The question for Mo (bcc) is at which pressure its density reaches 10.41 g/cm³, within 0.01 g/cm³. We answer it with MEAM calculations in LAMMPS. The settings available for runs are 0, 2.5, 5 and 7.5 GPa, and only those.

First up is 0 GPa, giving 10.23 g/cm³. So far the result is too low. We know that pressure raises the density, so that points to 2.5 GPa as the next setting. It gives 10.32 g/cm³.

A linear estimate from the last two points puts the target near 5.0 GPa, so we run the closest setting, 5 GPa, and get 10.41 g/cm³. That is inside the tolerance, so the search stops here after three runs.